We look for a volume per atom of 8.4 Å³, within 0.2 Å³, among 9 crystals that contain oxygen. One crystal is calculated at a time. The method is rigid-ion Morse, and the program is LAMMPS.

Each candidate has a known mean atomic mass. These values are listed here.

| candidate | mean atomic mass (u) |
|---|---|
| BaCaSn2O6 (Imm2) | 51.08 |
| Sc4ZrTi2O12 (R-3) | 29.41 |
| BaSr2Zr3O9 (P4/mmm) | 48.68 |
| ZrSi2SnO8 (Cm) | 32.84 |
| Zn4Si2GeSnO12 (R3) | 35.05 |
| ZrTi2GeO8 (Cm) | 32.30 |
| LiFeO2 (I4_1/amd) | 23.70 |
| Ba2SrTi3O9 (P4mm) | 43.32 |
| SrCaZr2O6 (P4/mmm) | 40.61 |

Earlier results for crystals that contain oxygen show a trend. Those with a higher mean atomic mass mostly have a larger volume per atom. This trend guides the choice of candidates.

The first candidate is ZrSi2SnO8. Its volume per atom comes out as 24.2 Å³. The result is above the target. The next candidate should have a lower mean atomic mass. That is LiFeO2, at 23.70 u, which gives 8.4 Å³. This crystal reaches 8.4 Å³ within the tolerance. The search stops here.